# Picking out a crystal with the right density of states near the Fermi level from films that contain niobium

Among 12 films that contain niobium, we look for one whose density of states near the Fermi level comes to 0.801 states/eV per atom, allowing 0.020 states/eV per atom either way. We calculate the density of states near the Fermi level with r2SCAN in VASP 6.6.1, one crystal at a time. The following table gives one value per candidate: its mean nearest-neighbour distance, as found in earlier calculations.

| candidate | crystal structure | film | mean nearest-neighbour distance (Å) |
|---|---|---|---|
| TaNbC2(11-20) | P-6m2 | 5.5 Å | 2.078 |
| Nb2VCN2(001) | I4/mmm | 6.7 Å | 2.096 |
| Hf2NbC3(001) | I4/mmm | 6.8 Å | 2.230 |
| TiNbAl6(010) | C2/m | 3.8 Å | 2.646 |
| NbNi3(100) | Pmmn | 6.3 Å | 2.487 |
| ZrTiNbN3(110) | I4mm | 4.4 Å | 2.114 |
| TiNbO4(100) | Cmmm | 6.6 Å | 1.899 |
| TaNbSe8(100) | P422 | 11.8 Å | 2.579 |
| TiNbAl2Ru(110) | I4mm | 8.7 Å | 2.592 |
| TiNbSi4(001) | C2/m | 21.5 Å | 2.484 |
| NbW(010) | Cmmm | 9.1 Å | 2.733 |
| NbAsP(100) | C2/m | 7.9 Å | 2.416 |

When we choose among the candidates, a pattern from earlier results helps. In films that contain niobium, those with a larger mean nearest-neighbour distance mostly also have a higher density of states near the Fermi level.

The first candidate is TaNbSe8(100). Its density of states near the Fermi level comes out as 0.399 states/eV per atom. Too low, so next comes NbW(010) with a larger mean nearest-neighbour distance of 2.733 Å, giving 0.793 states/eV per atom. This falls within the tolerance, so the search is complete after two runs, and this crystal is our answer.